## Determination of the strain along [110] under uniaxial stress at which ScPb2SbO6 (P4/mmm) attains a specified effective hole mass

At what strain along [110] under uniaxial stress does the effective hole mass of ScPb2SbO6 (P4/mmm) reach 0.524 mₑ, within 0.004 mₑ? Calculations with PBEsol in VASP are used to answer this. Only the settings -3, -2, -1 and 0 % may be used for the runs.

At −3 %, the starting point, the result is 0.499 mₑ. The search began at the end of the range. That first value was too low. So the remaining settings all lie on one side. Next comes −1 %, which gives 0.552 mₑ. The straight line through the two most recent results meets the target at about −2.1 %. The nearest possible setting is −2 %, and it gives 0.526 mₑ. This falls within the tolerance of the target, so the search ends.